### Screening films with (10-10) faces for a target surface energy

Among 11 films with (10-10) faces, one with a surface energy of 1.4 J/m² to within 0.1 J/m² is sought. Candidates are calculated one after another, using PET-MAD-S 1.6 in UPET. Earlier calculations give the following values of mean nearest-neighbour distance for the candidates.

| candidate | crystal structure | film | mean nearest-neighbour distance (Å) |
|---|---|---|---|
| AlGa5N6(10-10) | P31m | 14.4 Å | 1.90 |
| Ti3CN2(10-10) | P-3m1 | 5.2 Å | 1.94 |
| NbSiC2(10-10) | P6_3mc | 11.0 Å | 1.91 |
| Al5W(10-10) | P6_322 | 12.8 Å | 2.68 |
| TaNb2N3(10-10) | R32 | 4.4 Å | 2.10 |
| CsCdBr3(10-10) | P6_3/mmc | 13.2 Å | 2.97 |
| BaCu(10-10) | P6_3/mmc | 11.7 Å | 2.82 |
| InN(10-10) | wurtzite | 12.4 Å | 2.11 |
| Zr2HfN3(10-10) | P-3m1 | 5.5 Å | 2.10 |
| AuPt(10-10) | R-3m | 6.5 Å | 2.73 |
| AlN(10-10) | wurtzite | 13.5 Å | 1.85 |

For films with (10-10) faces, earlier results indicate that the surface energy is mostly lower where the mean nearest-neighbour distance is larger. This trend is used to select the next candidate.

Starting with TaNb2N3(10-10), the calculated surface energy is 3.3 J/m². The result is too high. The next candidate therefore has a larger mean nearest-neighbour distance: CsCdBr3(10-10), at 2.97 Å, which gives 0.1 J/m². From the last two results, a linear estimate locates the target at a mean nearest-neighbour distance of about 2.62 Å. Al5W(10-10), at 2.68 Å, is the closest candidate left and gives 2.2 J/m². A linear estimate from the last two results puts the target near a mean nearest-neighbour distance of 2.79 Å. The nearest remaining candidate is BaCu(10-10) (2.82 Å), which yields 0.7 J/m². Joining the two latest results by a straight line gives a mean nearest-neighbour distance of roughly 2.75 Å for the target. Among those left, AuPt(10-10), with 2.73 Å, lies nearest. Its result is 1.4 J/m². This lies within the tolerance, which identifies this crystal as the one sought.